Which of 10 crystals of space group R3 that contain antimony has a band gap of 0.245 eV, to within 0.060 eV? The band gap is calculated for one candidate at a time, with r2SCAN in GPAW 26.7.0. Structural relaxation was done beforehand, with PBEsol. Each candidate is listed below together with its mean atomic mass, which is known in advance.

```
candidate    mean atomic mass (u)
Ga5InSb6                    99.50
AlGa5Sb3As3                 80.47
MgTiSb2S6                   50.81
Lu2InSbO6                   68.25
CaTiSb2S6                   52.38
Na2BiSbO6                   47.27
Li2BiSbO6                   44.06
TiCdSb2S6                   59.62
Li2TaSbS6                   50.89
AlGa5Sb3P3                  69.48
```

To guide the choice, we rely on earlier results for crystals of space group R3 that contain antimony: where the mean atomic mass is higher, the band gap is mostly smaller. We start with MgTiSb2S6. Its band gap is calculated to be 0.877 eV. This is too high, so the next candidate should have a higher mean atomic mass: Lu2InSbO6, with 68.25 u. It gives 2.520 eV. Contrary to the rule of thumb, Lu2InSbO6 takes us further from the target. Clearly the mean atomic mass does not decide everything, but we carry on. Since the value is too high, we try Ga5InSb6, whose mean atomic mass is higher at 99.50 u. The result is 0.244 eV. The target of 0.245 eV is met within the tolerance, so this is the crystal we wanted.